The aim is to identify, among 14 crystals that contain rubidium, a crystal whose band gap is 1.4 eV within 0.1 eV. Candidates are calculated sequentially with PBE, using CP2K 2026.2.

The table below lists the formation energy of each candidate, taken from earlier calculations.

| candidate | structure | formation energy (eV/atom) |
|---|---|---|
| Rb2LaLuS4 | C2/m | -1.88 |
| CsRbICl | R3m | -1.81 |
| Rb3Ta2NbO9 | P-3m1 | -2.55 |
| RbK5S6 | Amm2 | -0.97 |
| RbCaInP2 | P-4m2 | -0.56 |
| RbK2SbCl6 | Fm-3m | -1.51 |
| Rb2TaNbO6 | P4/mmm | -2.51 |
| Rb3ScI6 | Fm-3m | -1.55 |
| CsRbPtBr3Cl3 | R3m | -1.26 |
| RbLaCl4 | R-3m | -2.34 |
| CsRb | P4/mmm | -0.01 |
| CsRbAu2Se2 | Amm2 | -0.75 |
| Rb4SnS4 | P-43m | -0.94 |
| Rb4PbCl6 | R-3c | -1.79 |

Earlier results show that for crystals that contain rubidium the band gap is mostly smaller when the formation energy is higher. The choice of candidates follows this trend.

1. Starting with Rb4PbCl6, the calculated band gap is 4.3 eV.
2. The result is too high. The next candidate therefore has a higher formation energy: CsRb, at -0.01 eV/atom, which gives 0.0 eV.
3. The last two results, taken on a straight line, reach the target at a formation energy of approximately -0.59 eV/atom. The candidate closest to this value is RbCaInP2 (-0.56 eV/atom), for which the result is 0.7 eV.
4. From the last two results, a linear estimate locates the target at a formation energy of about -1.11 eV/atom. RbK5S6, at -0.97 eV/atom, is the closest candidate left and gives 1.4 eV.

The result agrees with the target of 1.4 eV within the tolerance, and this crystal is therefore the one that was sought.